This search looks for the strain along [1-100] under uniaxial stress at which the volume per atom of Sc3InN4 (R-3m) equals 12.08 Å³, to within 0.01 Å³. All runs are done with PBE in VASP 6.6.1. The available settings are 0, +1.2, +2.4 and +3.6 %, and no others can be run.

A first run at 0 % gives 11.91 Å³.

So far the result is too low. It is known that stretching a crystal usually gives it more volume. This points to +1.2 % as the next setting, which gives 11.99 Å³.

A straight line through the last two points crosses the target at about +2.5 %. Of the available settings, +2.4 % is nearest. It gives 12.08 Å³.

That meets the target within the tolerance, so the search finishes with three runs.